Which of the crystals of the WC type has the wanted density of states near the Fermi level

There are 8 crystals of the WC type to choose from, and the goal is a density of states near the Fermi level of 0.95 states/eV per atom within 0.05 states/eV per atom. Candidates are calculated in turn with PBEsol in FLEUR. The crystal structures were relaxed with PBE beforehand, and these calculations use those geometries. The mean atomic mass is already known for every candidate and is listed below.

```
candidate  mean atomic mass (u)
NbAl                         60
TaN                          97
LiHg                        104
WP                          107
LuHf                        177
NbN                          53
IrRu                        147
AgIr                        150
```

The choice follows a trend seen in earlier results for crystals of the WC type: those with a higher mean atomic mass mostly have a higher density of states near the Fermi level as well. The first candidate is LuHf, with a density of states near the Fermi level of 1.27 states/eV per atom. That is too high, so the next pick has a lower mean atomic mass: IrRu, with 147 u. It gives 0.96 states/eV per atom. That is within the tolerance, so this crystal is the one being looked for.